The question addressed here is which of 11 crystals that contain indium has a Fermi velocity of 5.9 ×10⁵ m/s, within 0.3 ×10⁵ m/s. The Fermi velocity is calculated for one candidate at a time with PBE+D3(BJ) in CP2K. The atomic positions and cell shapes were taken from earlier relaxations carried out with PBEsol. Each candidate's mean atomic mass has been determined previously and is shown below.

| candidate | structure | mean atomic mass (u) |
|---|---|---|
| AlInP2 | P-6m2 | 50.94 |
| In2Au | antifluorite | 142.20 |
| LuInCu2 | Heusler | 104.22 |
| InCuSeS | R3m | 72.35 |
| InAuSeS | R3m | 105.71 |
| InAlSb2 | P-6m2 | 96.33 |
| GaInBi2 | P-4m2 | 150.63 |
| LaGaIn | P-6m2 | 107.82 |
| In2AsN | P3m1 | 79.64 |
| SrIn2Ag | P4/mmm | 106.28 |
| InCuAg2 | I-4m2 | 98.53 |

In crystals that contain indium, a higher mean atomic mass has usually been associated with a higher Fermi velocity. This observation, limited to crystals that contain indium, guides the order in which candidates are examined.

The initial candidate, SrIn2Ag, gives a value of 7.0 ×10⁵ m/s. The value lies above the target. The next candidate is therefore InAlSb2, with a lower mean atomic mass of 96.33 u, and its calculation yields 5.8 ×10⁵ m/s. The value lies within the tolerance of the target, and the crystal sought has been identified after two runs.